Target maximum gap near the Fermi level in gallium-doped crystals: candidate search

Which of 14 gallium-doped crystals has a maximum gap near the Fermi level of 1.136 eV, within 0.200 eV? The maximum gap near the Fermi level is calculated with PBEsol in VASP for one candidate at a time. Earlier calculations give the following values of distance to the site's neighbours for the candidates.

| candidate | crystal structure | defect | mean distance to neighbours (Å) |
|---|---|---|---|
| AlInAs2 | R3m | Ga-doped, cell of 32 atoms | 2.5043 |
| Zn2Al3InO8 | Cm | Ga-doped, cell of 28 atoms | 1.9132 |
| HfSiO4 | F-43m | Ga-doped, cell of 24 atoms | 1.8112 |
| Sn3N4 | P6_3/m | Ga-doped, cell of 28 atoms | 1.9330 |
| In2CdSe4 | P-42m | Ga-doped, cell of 28 atoms | 2.4469 |
| SiPbC2 | P3m1 | Ga-doped, cell of 36 atoms | 2.1103 |
| BeO | P4_2/mnm | Ga-doped, cell of 32 atoms | 1.9686 |
| AlP | wurtzite | Ga-doped, cell of 36 atoms | 2.3634 |
| ZrHfSi2O8 | I-4m2 | Ga-doped, cell of 36 atoms | 1.7945 |
| Al4SbAs3 | Cm | Ga-doped, +1.2% biaxial strain in the (10-10) plane, cell of 32 atoms | 2.5459 |
| ZnBeSi2As4 | I-4 | Ga-doped, cell of 32 atoms | 2.4464 |
| AlCuO2 | P6_3/mmc | Ga-doped, −1% biaxial strain in the (0001) plane, cell of 32 atoms | 1.9532 |
| MgZn3O4 | I-42m | Ga-doped, cell of 32 atoms | 1.8921 |
| AlN | P6_3/mmc | Ga-doped, cell of 32 atoms | 2.0183 |

For gallium-doped crystals, earlier results indicate that maximum gaps near the Fermi level mostly fall as distances to the site's neighbours rise. Candidates are chosen accordingly.

The search begins with Ga-doped Zn2Al3InO8, which gives 1.982 eV.

Above target. Ga-doped AlN, whose distance to the site's neighbours is larger at 2.0183 Å, gives 3.072 eV.

For Ga-doped AlN the result moved the wrong way. This shows that distance to the site's neighbours alone does not determine the outcome. The search continues. A candidate with a larger distance to the site's neighbours should bring the value down. The next one is Ga-doped AlP, whose distance to the site's neighbours is 2.3634 Å, and it gives 1.782 eV.

By a linear estimate from the last two results, the target lies at about 2.5362 Å in distance to the site's neighbours. Next is Ga-doped Al4SbAs3 (2.5459 Å): 0.223 eV.

The last two results, joined by a straight line, place the target near a distance to the site's neighbours of 2.4390 Å. Ga-doped ZnBeSi2As4, with 2.4464 Å, is closest of those left. Result: 0.975 eV.

This is the crystal that was sought. The search ends.